Screening crystals that contain tin for a prescribed Debye temperature

Which of the 14 crystals that contain tin has a Debye temperature of 166 K? A result within 8 K is accepted, and the Debye temperature is obtained for each candidate separately from PET-MAD-S 1.6 calculations in UPET 0.3.1. For each candidate, the mean nearest-neighbour distance has been calculated previously. These values are collected in the table.

```
candidate      structure  mean nearest-neighbour distance (Å)
SiSn2Pb5            P3m1                                 2.82
Ca2Sn5Pb            Pmmm                                 3.34
CdCu2SnSe2S2          C2                                 2.38
CdCu2SnSe2S2        Amm2                                 2.39
HfSn5C6             P31m                                 2.18
ZnCu2SnSe2S2        Fmm2                                 2.36
SiGe2Sn3              Cm                                 2.54
SnPbTeS             C2/m                                 3.01
SnAs2S4             Pnma                                 2.38
MgZnSnSe4            I-4                                 2.49
ZnCdSn2Sb4           I-4                                 2.72
ZnSnAsP       I2_12_12_1                                 2.44
GaAg2Sn            P-6m2                                 2.84
GeSn3C2             P3m1                                 2.26
```

Among crystals that contain tin, a larger mean nearest-neighbour distance has mostly been found to go with a lower Debye temperature. The choice of candidates is guided accordingly.

The search is begun with ZnSnAsP, for which 306 K is obtained.

A value above the target calls for a crystal with a larger mean nearest-neighbour distance. The choice falls on SnPbTeS (3.01 Å), which yields 202 K.

Drawing a straight line through the two most recent results places the target near a mean nearest-neighbour distance of 3.21 Å. The candidate closest to this is Ca2Sn5Pb (3.34 Å), which yields 166 K.

This crystal is therefore the one sought, and the search is ended.